## Finding the thickness of a hydrogen-capped film with (110) faces that gives SiC (zinc blende) its target ionisation energy

For SiC (zinc blende), we are looking for the thickness of a hydrogen-capped film with (110) faces that gives an ionisation energy of 5.257 eV within 0.001 eV. Each run is an r2SCAN calculation in GPAW. Before these calculations, we relaxed all structures with PBE. For now, the set of settings we can run is limited to 6.2, 10.8, 15.5 and 20.1 Å.

The first run, at 15.5 Å, gives 5.259 eV.

Since the value is too high and one run can't show the direction, we checked 6.2 Å as well, which gives 5.363 eV.

That moved us away from the target, so we turned around and ran 20.1 Å, which gives 5.256 eV.

With that inside the tolerance, we can stop. The search used three runs altogether.